The task is to find a crystal with a minimum direct gap of 1.66 eV, within 0.10 eV, among 17 single layers. The minimum direct gap of each candidate is computed separately with optB88-vdW in CP2K.

Values of mean nearest-neighbour distance for the candidates, known from earlier calculations, are given in the table.

```
candidate   mean nearest-neighbour distance (Å)
MoS2                                       2.43
WMoS4                                      2.42
AlCl3                                      2.34
InTe                                       2.86
PbO2                                       2.26
Bi5SbS9                                    2.78
Sb2S3                                      2.76
GeBiSbTe4                                  3.05
Sb2As2Te5S                                 2.84
Sb2Te3                                     3.09
MoTe2                                      2.77
Sb2Se3                                     2.88
SnSeS                                      2.68
WTeSe                                      2.64
ZrSe2                                      2.71
PtSe2                                      2.54
PbBr2                                      3.09
```

Earlier results for single layers show that those with a larger mean nearest-neighbour distance mostly have a smaller minimum direct gap. This guides the choice of the next candidate.

We begin with ZrSe2 and obtain 1.14 eV. The result falls short of the target. We therefore choose WTeSe, whose mean nearest-neighbour distance is smaller (2.64 Å), and obtain 1.27 eV. From the last two results, a linear estimate gives a mean nearest-neighbour distance of roughly 2.43 Å. Among the candidates left, MoS2 is nearest with 2.43 Å. The result is 1.66 eV. The search therefore ends with this crystal.